Among 11 crystals of space group P-42m, I looked for one with a density of 4.68 g/cm³, within 0.10 g/cm³, calculating the density with r2SCAN in VASP 6.6.1 for one candidate at a time.

The known values of mean atomic mass for the candidates are these:

| candidate | mean atomic mass (u) |
|---|---|
| ZrHf3S8 | 73.60 |
| Li2VCuS4 | 32.08 |
| Cu2HgI4 | 119.33 |
| Mg3Sb2As2P2 | 58.69 |
| Y2GaInN4 | 52.30 |
| Si14GePb | 42.06 |
| AlIn7P8 | 67.41 |
| Si6SnC | 37.40 |
| Si5Sn2Pb | 73.13 |
| NaAgO | 48.95 |
| AlGa2InAs4 | 72.62 |

The search was guided by a trend seen in earlier results for crystals of space group P-42m, namely that a higher mean atomic mass mostly comes with a higher density. I began with Li2VCuS4, whose density came out as 2.26 g/cm³. Since this falls short of the target, I turned to a crystal with a higher mean atomic mass, namely Si5Sn2Pb (73.13 u), and obtained 4.72 g/cm³. The search can stop here, as this crystal matches the target value, 4.68 g/cm³.